The question is which of 9 crystals that contain tin has a minimum direct gap of 1.118 eV, within 0.050 eV. The minimum direct gap was calculated for one candidate at a time, with LDA in Quantum ESPRESSO. The geometries used here come from an earlier relaxation with rev-vdW-DF2. For guidance, the table gives the known mean atomic mass of every candidate.

| candidate | mean atomic mass (u) |
|---|---|
| SnPbSeS (Amm2) | 109.2 |
| ZnSnO2 (P4mm) | 54.0 |
| GeSnS2 (Pmc2_1) | 63.9 |
| SnO (Cmc2_1) | 67.4 |
| Sn3PbO4 (Cm) | 78.4 |
| Ge2Sn2TeSe3 (Pm) | 93.4 |
| Ge3Sn5O8 (Cm) | 58.7 |
| Sn2OF2 (C2/m) | 58.3 |
| SnTe (P6_3/mmc) | 123.2 |

The choice of the next candidate is guided by earlier results for crystals that contain tin, in which a higher mean atomic mass mostly coincided with a smaller minimum direct gap. The calculation for SnPbSeS, the first candidate, gives 0.584 eV. The value is too low. Moving to a lower mean atomic mass, the next candidate was Ge2Sn2TeSe3, with 93.4 u, and it gave 0.597 eV. Since the result is below the target, I chose a crystal with a lower mean atomic mass, namely SnO (67.4 u), which gave 1.596 eV. Draw a straight line through the last two points. It reaches the target at a mean atomic mass of roughly 79.8 u. Sn3PbO4, at 78.4 u, is the closest match left. It gives 1.469 eV. After four runs, the search has not found a suitable crystal. The results and the guiding rule place the wanted mean atomic mass between 78.4 u and 93.4 u, yet no candidate left to try lies in that interval. The nearest value came from Sn3PbO4, with 1.469 eV.